Finding a crystal with a given effective hole mass among crystals that contain calcium

Which of 10 crystals that contain calcium has an effective hole mass of 0.683 mₑ, within 0.040 mₑ? I calculate the effective hole mass with PBE in the unnamed plane-wave code, one candidate at a time. I list below the known band gap of the candidates, as obtained in earlier calculations.

| candidate | structure | band gap (eV) |
|---|---|---|
| Ca2YInTe5 | P2_1 | 0.84 |
| BaCaZr2O6 | Cmmm | 3.16 |
| Ca2ZnCdO4 | Cm | 1.59 |
| Ca2Be4AsP3 | Cm | 0.66 |
| Ca4BiPO | I4mm | 1.08 |
| NaCa2LaTi4O12 | P-42m | 1.90 |
| CaZn3O4 | Pm | 1.31 |
| Ca4BiAsO | I4mm | 1.09 |
| CaMg2HgS4 | R3m | 1.27 |
| Ca3Zn2O5 | R-3m | 2.76 |

I choose the next candidate using a trend seen earlier for crystals that contain calcium: where the band gap is larger, the effective hole mass is mostly larger as well.

The first candidate is Ca2ZnCdO4, with an effective hole mass of 1.020 mₑ.

Too high, so I move to a smaller band gap and pick Ca4BiPO (1.08 eV). The result is 0.292 mₑ.

Drawing a straight line through the last two points, I expect the target near a band gap of 1.35 eV. I take CaZn3O4, at 1.31 eV the nearest one left, and get 0.764 mₑ.

From the last two results, a linear estimate puts the target at a band gap of about 1.27 eV. Among the remaining crystals, CaMg2HgS4 is closest with 1.27 eV. It gives 0.635 mₑ.

I did not find a suitable crystal. Based on the results and the guiding rule, the target of 0.683 mₑ calls for a band gap between 1.27 eV and 1.31 eV, and the candidates not yet computed all lie outside that range. Over four runs, the closest result was for CaMg2HgS4, with 0.635 mₑ.